### Zr2Nb3C2N3 (R3m): the biaxial strain in the (11-20) plane at which a target density is reached

The density of Zr2Nb3C2N3 (R3m) is to be brought to 7.495 g/cm³, within 0.020 g/cm³, by choice of the biaxial strain in the (11-20) plane. Runs at several settings are calculated with r2SCAN in VASP. Runs may be carried out at -2, -1, 0, +1 and +2 %, and at no other settings.

At 0 %, a value of 7.592 g/cm³ is found in the first run. Because stretching a crystal usually lowers its density, a value that is too high indicates on which side the next setting should lie. The setting +1 % was taken and yielded 7.490 g/cm³. The search ends at +1 %, where 7.490 g/cm³ is obtained, after two runs. Interpolation between the runs places exactly 7.495 g/cm³ at about +0.95 %.